This search seeks the share of Ge replaced by Sn for which the lattice parameter a of GeTe (R3m) equals 4.3519 Å within 0.0100 Å. All runs are LDA calculations in CP2K 2026.2. Only the settings 0, 25, 50, 75 and 100 % are available for calculation.

The search starts at 100 %, which gives 4.4094 Å.

A value that is too high at the end of the range leaves only one direction open. This was the case for the first run. The next run used 75 %. The calculation gave 4.3558 Å. This is within the tolerance. The search is complete.